## Which pressure yields the wanted lattice parameter b in SrCaSi (Pnma)

Which pressure gives SrCaSi (Pnma) a lattice parameter b of 4.87 Å? A deviation of up to 0.01 Å is accepted. The lattice parameter b is calculated with r2SCAN in the unnamed plane-wave code. The available settings are 0, 2, 4 and 8 GPa. No others can be computed.

We start at 0 GPa and get 4.93 Å.

So far the result is too high. We know that pressure usually shortens the lattice parameters. That points to 2 GPa, which gives 4.87 Å.

This meets the target, 4.87 Å, within the tolerance. The search took two runs.